Using r2SCAN in VASP, we search for the biaxial strain in the (001) plane at which YGa5Co (P4/mmm) has a volume per atom of 17.434 Å³, to within 0.030 Å³. Calculations are available only at 0, +0.75, +1.5 and +2.25 %.

The calculation at +1.5 %, the starting point, gives 17.256 Å³. The value so far is too low. Since stretching a crystal usually gives it more volume, the next run used +2.25 %, which gave 17.442 Å³. This result lies within the tolerance, which ends the search after two runs. Between the runs, interpolation gives about +2.218 % for a value of exactly 17.434 Å³.